### Notes on pressure and the target mean nearest-neighbour distance of Rb3Na2Br5 (I4/mmm)

Goal for Rb3Na2Br5 (I4/mmm): find the pressure that gives a mean nearest-neighbour distance of 2.984 Å, to within 0.020 Å. Runs are done in the unnamed plane-wave code at the PBE level. We can set up runs at 0, 2, 4, 6 and 8 GPa and at no other setting.

First run at 4 GPa: 3.034 Å. So far the value is too high. Known from physics: pressure usually brings the atoms closer together. Next run uses 6 GPa and gives 2.973 Å.

Target reached, and the search ends after two runs. An interpolated estimate for exactly 2.984 Å is about 5.64 GPa.